Among 10 crystals that contain silicon, the one with a band gap of 2.3 eV is to be found, to within 0.1 eV. The candidates are calculated one at a time in tblite with GFN1-xTB. For all candidates, the mean atomic mass is known in advance. It is given in the table below.

| candidate | structure | mean atomic mass (u) |
|---|---|---|
| Si2Ge5Sn | P-42m | 67 |
| TiSi5N8 | I-4 | 21 |
| SiGe | NiAs type | 50 |
| Si6GeC7 | I-4m2 | 23 |
| Si5SnC4 | R3m | 31 |
| SiC3 | Cc | 16 |
| SiC3 | P3m1 | 16 |
| SiGe2C5 | I-42m | 29 |
| ZrSi4GeN8 | F-43m | 28 |
| Si6SnC | P-42m | 37 |

Earlier results for crystals that contain silicon show that those with a higher mean atomic mass mostly have a smaller band gap. This is used to guide the choice of the next candidate. The first candidate is ZrSi4GeN8, for which a band gap of 2.0 eV is obtained. A lower mean atomic mass should bring the value up, so TiSi5N8 is chosen, with 21 u. Its result is 1.3 eV. The result for TiSi5N8 has moved away from the target, against the rule of thumb. So mean atomic mass is not all that counts, and the search is continued. A lower mean atomic mass should bring the value up, so SiC3 (Cc) is chosen, with 16 u. Its result is 2.3 eV. This result lies within the tolerance, and the search among the crystals is stopped here after three runs.